Which of 8 crystals that contain arsenic has an effective electron mass of 0.36 mₑ, within 0.01 mₑ? The effective electron mass is calculated for one candidate at a time, with RPBE in VASP. All structures come from an earlier relaxation with PBEsol. Earlier calculations give the band gap of each candidate. The table lists them.

```json
[
  {"candidate": "Li6NbAsO8 (P2)", "band gap (eV)": 3.2},
  {"candidate": "Tl3AsS3 (R3m)", "band gap (eV)": 0.9},
  {"candidate": "BaInAs (P3m1)", "band gap (eV)": 0.5},
  {"candidate": "Tl3AsSe2S (Cm)", "band gap (eV)": 0.4},
  {"candidate": "BaSrAs4O12 (P2/m)", "band gap (eV)": 3.5},
  {"candidate": "Al6Sb3AsP2 (Pmm2)", "band gap (eV)": 0.9},
  {"candidate": "Tl3AsSe3 (R3m)", "band gap (eV)": 0.4},
  {"candidate": "BaCa2As2 (Cmc2_1)", "band gap (eV)": 0.7}
]
```

Among crystals that contain arsenic, a larger band gap mostly goes with a larger effective electron mass. Earlier results show this. We use it to pick the next candidate.

First up: Tl3AsSe3, with an effective electron mass of 0.25 mₑ.

This falls short. A larger band gap should help, so BaCa2As2 is tried. Its band gap is 0.7 eV, its result 0.36 mₑ.

Close enough. This is the crystal with a result near 0.36 mₑ, and no more candidates are needed.